Among 13 crystals of the NiAs type, we look for one with a density of 6.17 g/cm³ within 0.30 g/cm³, calculating the density with PBE in VASP for one candidate at a time.

The table below lists the known mean atomic mass of every candidate.

| candidate | mean atomic mass (u) |
|---|---|
| SiC | 20.05 |
| NbAs | 83.91 |
| TaAs | 127.94 |
| ErS | 99.66 |
| FeO | 35.92 |
| CoAs | 66.93 |
| PdSi | 67.25 |
| CaSi | 34.08 |
| VAs | 62.93 |
| CoCu | 61.24 |
| CoRh | 80.92 |
| FePd | 81.13 |
| MoAs | 85.44 |

Earlier results establish a rule that holds for crystals of the NiAs type: the mean atomic mass and the density mostly rise together. This rule steers the search. The first candidate is CoCu, and its density comes out as 8.88 g/cm³. The value exceeds the target, so we move to CaSi, whose mean atomic mass of 34.08 u is lower. It gives 2.24 g/cm³. The result is too low. A higher mean atomic mass points to FeO, with 35.92 u, and the calculation gives 6.01 g/cm³. This crystal is the one the search looks for, so it ends here.